Selecting from crystals of four elements for a required effective hole mass

Using PBEsol+U in VASP, we calculate the effective hole mass of 14 crystals of four elements one after the other until one of them comes within 0.09 mₑ of 1.61 mₑ. We took the structures as relaxed with PBEsol and did not relax them again. For each candidate, the band gap from earlier calculations is listed here.

\begin{tabular}{lrr}
\hline
candidate & structure & band gap (eV) \\
\hline
TiSnPb2O6 & R3m & 2.688 \\
ZrTiPb2O6 & Amm2 & 2.178 \\
MgZnCd2Te4 & I-4 & 1.258 \\
ZnCd3SeS3 & R3m & 1.114 \\
CuAuRe2O8 & I-4 & 1.103 \\
Zn2AlGa3O8 & R-3m & 3.000 \\
TiMnPb2O6 & Fm-3m & 0.629 \\
Zn2Sn2AsP3 & C2 & 0.743 \\
NaLiCo2O4 & R-3m & 2.325 \\
ScFeBi2O6 & R3 & 2.153 \\
Mn2MoSiO7 & Cm & 1.049 \\
TiSnPb2O6 & P4mm & 2.272 \\
CdCo2SnO6 & R3 & 1.524 \\
MgZn2CdS4 & P3m1 & 1.764 \\
\hline
\end{tabular}

Earlier results for crystals of four elements show that those with a larger band gap mostly also have a larger effective hole mass. We used this to guide the choice of candidates.

The search begins with NaLiCo2O4. Its effective hole mass is 3.26 mₑ.

Since the value is too high, the next choice is Mn2MoSiO7, with a smaller band gap of 1.049 eV. Its result is 1.45 mₑ.

A straight-line estimate through the latest two results gives a band gap of about 1.162 eV. Of the candidates not yet calculated, ZnCd3SeS3 lies nearest, at 1.114 eV, and yields 0.30 mₑ.

ZnCd3SeS3 did not behave as the rule of thumb predicts, so the band gap is not all that counts. The search continues from here. Since the value is too low, the next choice is ScFeBi2O6, with a larger band gap of 2.153 eV. Its result is 1.61 mₑ.

This is the crystal we were looking for, so the search ends here.